This experiment determines, with PBE in CP2K, the strain along [010] under uniaxial stress at which Si2N2O (Cmc2_1) has a uniaxial stress within 0.500 GPa of 2.397 GPa. Only the settings -2.4, -1.2, +1.2 and +2.4 % are available for the calculations.

Run 1, at +2.4 %, gives 5.274 GPa.

The current result is too high. It is known that more stretching needs more tensile stress, so the search moves to +1.2 %, where the value is 2.658 GPa. This meets the target of 2.397 GPa within the tolerance, and the search stops here.